To find the share of P replaced by As that gives GaIn2P3 (Imm2) a lattice parameter a of 7.241 Å (within 0.010 Å), we ran a series of LDA calculations in CP2K 2026.2. Only the settings 0, 16.7, 50, 83.3 and 100 % can be used here, so any value in between has to be judged from these runs.

At 50 %, the result is 7.102 Å.

This falls short of the target, but the direction of change is not yet known. A run at 16.7 % gives 7.025 Å.

That moved away from the target. We switch to the other side and run at 83.3 %, which gives 7.193 Å.

The last step went the right way but not far enough. Going further, to 100 %, gives 7.241 Å.

That meets the target within the tolerance, which ends the search after four runs.